At which biaxial strain in the (001) plane does the strain normal to the plane of GeO2 (rutile) come to 1.421 %, within 0.100 %? We answered this with revTPSS calculations in VASP. Only -2, -1, +1 and +2 % are available as settings for the runs.

Starting at +1 %, we obtain -0.628 %. It is known that a crystal that is stretched in a plane usually gets thinner across it. The result so far was too low, so the next setting was -1 %. This gave 0.684 %.

From a straight line through the last two results, the target lies at about -2.1 %. At -2 %, the closest setting, the value is 1.425 %. This is within the tolerance, and the search ends.